At which share of Ba replaced by Sr would the volume per atom of Ba3Sc2S6 (I4/mmm) come to 25.19 Å³, within 0.10 Å³? We answered this with PBEsol runs in VASP 6.6.1. Runs were possible only at 0, 33.3, 66.7 and 100 %.

We started at 100 %, which gave 24.85 Å³. Because the first run, at an extreme setting, already gave a value that was too low, the search could only move in one direction. 66.7 % came next and gave 25.42 Å³. No setting met the tolerance. The target of 25.19 Å³ lay between the results for 66.7 % and 100 %, which are neighbouring settings, but neither was close enough. The closest was 66.7 %, at 25.42 Å³, and a straight line between the two results reached the target at about 80 %.